A search by ionisation energy among films that contain mercury

The task: among 9 films that contain mercury, find a crystal with an ionisation energy of 5.978 eV, within 0.030 eV. VASP 6.6.1 with PBEsol calculates one candidate after another. Earlier calculations give the band gap of each candidate, as the following table lists.

| candidate | crystal structure | film | band gap (eV) |
|---|---|---|---|
| CdHg2Te2S(010) | – | 14 Å, S at the surface | 0.2 |
| Be3HgSe2S2(11-20) | R3m | 3.6 Å | 2.6 |
| Cd2HgTeS2(11-20) | P3m1 | 8.6 Å | 1.1 |
| Zn3HgS4(11-20) | P3m1 | 7.7 Å | 1.9 |
| Cd2HgSeS2(11-20) | P3m1 | 8.4 Å | 1.2 |
| HgSe(11-20) | wurtzite | 8.7 Å | 0.8 |
| Hg6Te5Se(010) | Cm | 13.7 Å | 0.2 |
| ZnHg3Te2Se2(010) | Cm | 4.4 Å | 1.4 |
| Mg2Zn2HgSe5(100) | I-4m2 | 8.3 Å | 1.4 |

Among films that contain mercury, a larger band gap mostly goes with a higher ionisation energy, as earlier results show. The search uses this to choose its candidates.

We begin with Hg6Te5Se(010) and obtain 4.864 eV.

The value falls short, so the search moves to a larger band gap. Be3HgSe2S2(11-20), at 2.6 eV, returns 6.235 eV.

A smaller band gap should bring the value down, so we try Zn3HgS4(11-20) (1.9 eV) and find 5.962 eV.

The crystal thus fulfils the condition, and the search ends after three runs.